To find which of 11 crystals of space group Cm reaches a density of 2.97 g/cm³ (within 0.20 g/cm³), I ran r2SCAN+D3(BJ) in GPAW on one candidate after another.

The table below gives the known mean atomic mass of each candidate.

| candidate | mean atomic mass (u) |
|---|---|
| In5BiSe9 | 99.59 |
| NbWTe2S2 | 99.34 |
| Be2Br3Cl | 48.86 |
| Pt3TeSe4S | 117.86 |
| ZrSnSe2S2 | 72.00 |
| Ga4Se3S | 68.48 |
| ReWS4 | 83.05 |
| B2PN | 16.65 |
| GeSnBi4Se8 | 118.50 |
| In5BiTe9 | 128.77 |
| In5BiS9 | 71.44 |

I chose the next candidate using a trend from earlier results: for crystals of space group Cm, a higher mean atomic mass mostly means a higher density.

1. First I calculated Pt3TeSe4S and got 9.22 g/cm³.
2. With the value too high, the next candidate is Be2Br3Cl, with a lower mean atomic mass (48.86 u). It yields 3.20 g/cm³.
3. Since the value is too high, the next choice is B2PN, whose mean atomic mass is lower at 16.65 u. The result is 2.88 g/cm³.

That matches 2.97 g/cm³, so this is the crystal I was after, found in three runs.